### Searching crystals that contain scandium for a chosen minimum direct gap

We search among 11 crystals that contain scandium for one with a minimum direct gap of 4.0 eV within 0.1 eV, computing one candidate after the other with PBEsol in GPAW with local orbitals. The structures come from a prior relaxation with r2SCAN.

The table below lists the known mean atomic mass of each candidate.

```
candidate    structure  mean atomic mass (u)
Sc2In2P3F3          C2                  46.9
ScInAg2S4         P2/m                  63.0
Sc2In2N3F3          C2                  41.9
Sc2GeTe4         I-4m2                  96.1
YScTa2O8            P2                  52.0
ScAg2BiS4         P2/m                  74.7
Sc2In2As3F3         C2                  60.1
ScAg2SbS4         P2/m                  63.8
MgSc4ZnSe8       F-43m                  64.4
ScOF            P2_1/c                  26.7
ScTaO4           I-4m2                  48.3
```

We let earlier results guide the choice: for crystals that contain scandium, the minimum direct gap is mostly smaller where the mean atomic mass is higher.

The search begins with Sc2GeTe4 and obtains 0.3 eV. Since the value is too low, we choose YScTa2O8, with a lower mean atomic mass of 52.0 u, and obtain 4.0 eV. This meets the target 4.0 eV, so this crystal is the one we look for. The search ends after two runs.